# Adjusting the biaxial strain in the (0001) plane to set the volume per atom of GaCuS2 (P3m1)

The search concerned GaCuS2 (P3m1): at which biaxial strain in the (0001) plane would its volume per atom be 18.916 Å³, within 0.060 Å³? It was carried out with PBE in GPAW. No settings other than -4.5, -3, -1.5 and 0 % could be used for the runs.

The value obtained in the first run, at 0 %, was 19.726 Å³. The value obtained so far was too high. Since stretching a crystal usually gives it more volume, the next run used −3 %, which gave 18.894 Å³. It fell within the tolerance, so the search stopped at this point.